## Searching crystals that contain aluminium for a wanted density

Which of these 15 crystals that contain aluminium has a density of 8.5 g/cm³, within 0.2 g/cm³? I answered this with PBEsol calculations in VASP, one candidate after another.

The mean atomic mass is already known for every candidate and is listed below.

| candidate | mean atomic mass (u) |
|---|---|
| TiAlIn2SbAs3 (Cm) | 81.38 |
| Y2AlN3 (P6_3mc) | 41.14 |
| BaAlAgH6 (F-43m) | 30.91 |
| Al3CuIr (P3m1) | 67.34 |
| LiZn2Al2 (P4/nmm) | 38.33 |
| MnAlCu2 (Heusler) | 52.25 |
| Sc6AlGaN8 (P3m1) | 29.91 |
| Hf5NbAl2C4 (P3m1) | 90.61 |
| LaAlO3 (I4/mcm) | 42.78 |
| Al6CuPt (P-6m2) | 52.56 |
| Al2In3SbP4 (Cm) | 64.41 |
| Al7Co4NiPt2 (Pm) | 62.39 |
| Ti4AlBiC2 (P-6m2) | 56.43 |
| CaAl6 (Pm-3m) | 28.85 |
| ZnAl2SnN4 (Pm) | 36.76 |

In earlier results for crystals that contain aluminium, the mean atomic mass and the density mostly rise together, with a higher mean atomic mass usually meaning a higher density. This guides my choice. My first calculation is for LaAlO3. The result is 6.6 g/cm³. That is too low, so I take a crystal with a higher mean atomic mass: Al7Co4NiPt2, with 62.39 u. It gives 8.5 g/cm³. I stopped here, since this crystal fits the target of 8.5 g/cm³.